The question considered here is which biaxial strain in the (001) plane gives Si4SnC5 (Imm2) a strain normal to the plane of 0.878 %, to within 0.090 %. It is answered with MACE-MPA-0 calculations carried out in MACE. The set of settings at which calculations were possible is limited to -1, -0.5, +0.5 and +1 %.

At +1 %, the initial run yields -0.904 %. At this stage the result is too low. It is known that a crystal that is stretched in a plane usually gets thinner across it, and the search therefore moves to -0.5 %. This setting gives 0.450 %. A straight line through the last two results reaches the target at about -0.97 %. The nearest available setting is -1 %, which gives 0.900 %. With this result inside the tolerance, the search is complete after three runs.